## Finding the biaxial strain in the (0001) plane that sets the elastic constant C12 of ScGaN2 (R-3m)

This search finds the biaxial strain in the (0001) plane for which the elastic constant C12 of ScGaN2 (R-3m) equals 145 GPa within 1 GPa. Calculations: PBEsol, Quantum ESPRESSO. The search is limited to -0.5, 0, +0.5 and +1 %. Runs at other settings are not possible.

A first calculation at 0 % returns 137 GPa. The value is too low, but the direction is not yet known. A second run at +0.5 % gives 130 GPa. The linear estimate is about -0.57 %. We use -0.5 %, the nearest setting, and obtain 144 GPa. The value is close enough. The search ends after three runs.